The question here is at which pressure the density of TaVS5 (I4mm) reaches 3.072 g/cm³, within 0.020 g/cm³. I answered it with PET-OMAD-S calculations in UPET 0.3.1. I could run the calculations only at the following settings: 0, 1, 2, 3 and 4 GPa.

At 2 GPa, the first calculation yielded 3.149 g/cm³. It is known that pressure raises the density. Because the current value was too high, this pointed to 1 GPa as the next setting, and the run there gave 3.085 g/cm³. This falls within the tolerance, and the search was complete.